Finding the biaxial strain in the (0001) plane at which IrRu (WC type) reaches a target Fermi velocity

This section seeks the biaxial strain in the (0001) plane that brings the Fermi velocity of IrRu (WC type) to 5.507 ×10⁵ m/s, within 0.020 ×10⁵ m/s. The calculations are done with PBE in CP2K. Only the settings -3, -2, -1 and 0 % were available for the runs.

First, 0 % is tried, giving 5.438 ×10⁵ m/s.

Because the opening run already used the outermost setting and came out too low, the search could move in one direction only. The next run used −2 %, with the result 5.616 ×10⁵ m/s.

Linear estimation from the last two runs gives about −0.8 %. Of the available settings, −1 % lies nearest, and it yields 5.502 ×10⁵ m/s.

With this value inside the tolerance, the search is complete after three runs.

Gathered here, in order of execution, are all the runs discussed in the preceding paragraphs.

| strain (%) | mean Fermi velocity (×10⁵ m/s) |
|---|---|
| 0 | 5.438 |
| −2 | 5.616 |
| −1 | 5.502 |